I now ask what strain along [11-20] under uniaxial stress brings the minimum direct gap of AlN (wurtzite) to 3.89 eV, allowing a tolerance of 0.01 eV. To find out, I carried out a series of WC calculations in FLEUR MaX-R8.1. I did not relax the structures with the method used for the properties but beforehand, with PBE. Calculations are available only at the following settings: 0, +1.2, +2.4 and +3.6 %.

A first calculation at +3.6 % yields 3.72 eV. I began at one end of the range of settings, and the result there was too low. All remaining candidates lie on the opposite side, so the second run uses +1.2 %. It gives 3.89 eV. The result falls within the tolerance, and two runs were enough to reach it.